## Target band gap in films that contain gallium

Using PBEsol in VASP, the band gap is calculated for candidates from 12 films that contain gallium in turn until one lies within 0.1 eV of 2.0 eV. The table lists the mean nearest-neighbour distance of each candidate, taken from earlier calculations.

```
candidate          crystal structure                    film  mean nearest-neighbour distance (Å)
LiGaO2(001)                 P4_12_12                   8.0 Å                                1.831
Sc2GaInO6(10-10)               P-3m1                   5.8 Å                                1.992
Al2GaInSb4(11-20)                R3m                   6.6 Å                                2.680
AlGaO3(11-20)                    R3c                   4.9 Å                                1.834
Ga3Sb2P(100)                    Imm2                   4.2 Å                                2.408
ZnGaPS(11-20)                    R3m                   3.8 Å                                2.263
Ga2InCuO4(11-20)               P-6m2                   4.5 Å                                1.892
Ga5Sb3P2(100)                      –  14 Å, P at the surface                                2.628
Ga3SbAs2(010)                   Imm2                   6.2 Å                                2.487
GaBP2(11-20)                    P3m1                   3.5 Å                                1.972
Al2GaInS6(010)                    Cm                   7.4 Å                                2.253
GaInAsN(11-20)                   R3m                   3.6 Å                                2.087
```

The candidates are films that contain gallium. For such films that contain gallium, earlier results link a larger mean nearest-neighbour distance with a smaller band gap in most cases. The choice relies on this link.

The search starts with Ga2InCuO4(11-20), which gives 0.4 eV.

The value falls short of the target, so the search moves to a smaller mean nearest-neighbour distance. LiGaO2(001), at 1.831 Å, gives 2.6 eV.

On a linear estimate, the target corresponds to a mean nearest-neighbour distance of about 1.848 Å. Among the candidates not yet tried, AlGaO3(11-20) is closest with 1.834 Å. Its result is 2.0 eV.

This crystal meets the target, which ends the search.